# Finding the pressure that gives Au4SnSb (R3) a chosen mean nearest-neighbour distance

For Au4SnSb (R3), we look for the pressure that gives a mean nearest-neighbour distance of 2.8238 Å (within 0.0030 Å). Calculations with PET-MAD-S 1.6 in UPET will tell us. Keep in mind that we cannot pick any setting we like. Runs exist for 0, 2, 4, 6 and 8 GPa and nothing else.

We begin with a run at 0 GPa. It returns 2.8536 Å. We are too high at the moment. Recall that pressure usually brings the atoms closer together. This points us to 4 GPa, which gives 2.8254 Å. That is within the tolerance, so the search ends.